Among 10 crystals of space group P-43m that contain oxygen, we look for one whose formation energy comes to -1.031 eV/atom within 0.030 eV/atom, calculating the formation energy with SevenNet-0 in SevenNet for one candidate after another.

The table below gives the mean nearest-neighbour distance of every candidate, taken from earlier calculations.

```
candidate  mean nearest-neighbour distance (Å)
Be4S3O                                   1.884
Cu4SO                                    1.877
Y4ZnN4O                                  2.062
Be4Te3O                                  1.988
Zn3CdO4                                  2.042
Be4Se3O                                  1.943
Y4ZnAs4O                                 2.334
ZnCd3O4                                  2.095
BeCu3O4                                  1.771
Y4ZnP4O                                  2.283
```

Earlier results for crystals of space group P-43m that contain oxygen show that those with a larger mean nearest-neighbour distance mostly have a lower formation energy. This guides the choice among the candidates.

A first calculation, for Be4S3O, gives -1.304 eV/atom.

As the last result is too low, we move to BeCu3O4, whose mean nearest-neighbour distance is smaller at 1.771 Å, and obtain -1.015 eV/atom.

The value lies within the tolerance, so this is the crystal the search was meant to find.